A step-by-step search among crystals of space group C2/m for a target volume per atom

We have 13 crystals of space group C2/m. We want one with a volume per atom of 16.6 Å³, give or take 0.7 Å³. Each candidate is calculated separately with MACE-MPA-0 in MACE 0.3.16. The table below lists the mean atomic mass of every candidate. These values are already known.

| candidate | mean atomic mass (u) |
|---|---|
| TaAlN2O | 50 |
| MgS2 | 29 |
| MnPbTe2 | 129 |
| CaMnTe2 | 88 |
| Co4PtSi10 | 47 |
| YCu3Bi2O6 | 66 |
| Ca2HfRuO6 | 46 |
| FeRuSb2O6 | 50 |
| Cr2GaAuO4 | 54 |
| MgHfO3 | 50 |
| Y2Ta2O9 | 53 |
| Sr2TaInO6 | 57 |
| Ta4NbMo | 152 |

Here is a useful pattern from earlier results. Among crystals of space group C2/m, the volume per atom is mostly larger when the mean atomic mass is higher. This guides the search.

1. Our first choice is MgHfO3. For it we obtain 12.8 Å³.
2. This falls short of the target. Next we look for a higher mean atomic mass. We take YCu3Bi2O6, whose mean atomic mass is 66 u. It yields 16.8 Å³.

This crystal is the one we wanted. The search ends after two runs.